# Search over biaxial strain in the (0001) plane for a target mean nearest-neighbour distance in NaNO3 (R-3c)

This entry tracks a search over biaxial strain in the (0001) plane for NaNO3 (R-3c). The target is a mean nearest-neighbour distance of 1.494 Å within 0.001 Å, and each run uses PBE in VASP 6.6.1. Available settings for the runs: -3, -2, -1 and 0 %, and no others.

At 0 %, the first calculation returns 1.503 Å. With the value too high and the fact that stretching a crystal usually moves its atoms apart, −1 % is the next setting to run. It yields 1.500 Å. Fitting a straight line to the last pair of runs points to about −3.0 %. At −3 %, the nearest setting on offer, the result is 1.494 Å. This meets the tolerance. Search finished.